The aim is to find the biaxial strain in the (001) plane at which the mean nearest-neighbour distance of Ta2Nb2Al10CuAg (I4/mmm) reaches 2.80 Å, within 0.01 Å. Calculations with PBE in VASP 6.6.1 are used to answer this. At settings other than 0, +1, +2 and +3 %, no runs could be done.

We start at 0 %, which gives 2.73 Å. Up to this point the value was too low. It is known that stretching a crystal usually moves its atoms apart, so the search moved to +2 % and obtained 2.78 Å. A linear estimate based on the last two runs points to about +2.8 %. We therefore run at +3 %, the closest available setting, and obtain 2.80 Å. This meets the target within the tolerance, which ended the search.